At which pressure does the lattice parameter c of Zn6Te2Se3S (P3m1) reach 20.0450 Å, within 0.0200 Å? We answer this with PBE calculations in Quantum ESPRESSO. We can run the calculation only at 0, 1.5, 3 and 4.5 GPa.

We begin at 0 GPa and obtain 20.2118 Å.

The value so far is too high. Since pressure usually shortens the lattice parameters, the next run moves to 1.5 GPa, which gives 20.0389 Å. With this value inside the tolerance, the search stops. It takes two runs in all.